# Searching crystals that contain oxygen for a wanted volume per atom

I looked for a crystal among 11 crystals that contain oxygen whose volume per atom is 10.763 Å³, allowing 0.200 Å³ either way, using r2SCAN in the unnamed plane-wave code on one candidate at a time.

Each candidate is listed with its mean atomic mass, known beforehand.

| candidate | mean atomic mass (u) |
|---|---|
| ZrGeO4 (I-4m2) | 38 |
| ZrTiZn2O6 (R3) | 37 |
| ZnHgO2 (P3m1) | 74 |
| MgZnSnO3 (P3m1) | 43 |
| Sr2ScNbO6 (Fm-3m) | 41 |
| LaNbSiGeO8 (I-4m2) | 38 |
| LiInO2 (I4_1/amd) | 38 |
| Ga2CdO4 (spinel) | 45 |
| MgHgO2 (P3m1) | 64 |
| ZrSnPb2O6 (Amm2) | 72 |
| Zn2AlAgS3O (Cm) | 47 |

Earlier results for crystals that contain oxygen show that those with a higher mean atomic mass mostly have a larger volume per atom. I use this to guide the choice.

1. The first candidate is ZrGeO4, and its volume per atom comes out as 12.401 Å³.
2. That is too high, so I take a crystal with a lower mean atomic mass: ZrTiZn2O6, with 37 u. It gives 10.935 Å³.

ZrTiZn2O6 meets the target with 10.935 Å³, after two runs.